## Control of the volume per atom of MoSe2 (P6_3/mmc) by the strain along [1-100] under uniaxial stress

Calculations with PBE+D3(BJ) in VASP locate the strain along [1-100] under uniaxial stress at which the volume per atom of MoSe2 (P6_3/mmc) comes to 20.122 Å³, accepting a deviation of 0.020 Å³. We compute this quantity only at 0, +1, +2 and +3 %.

The first run, at +2 %, gives 19.986 Å³.

Because stretching a crystal usually gives it more volume and the present value is too low, we choose +3 % as the next setting. It gives 20.110 Å³. With this value inside the tolerance around the target of 20.122 Å³, the search concludes.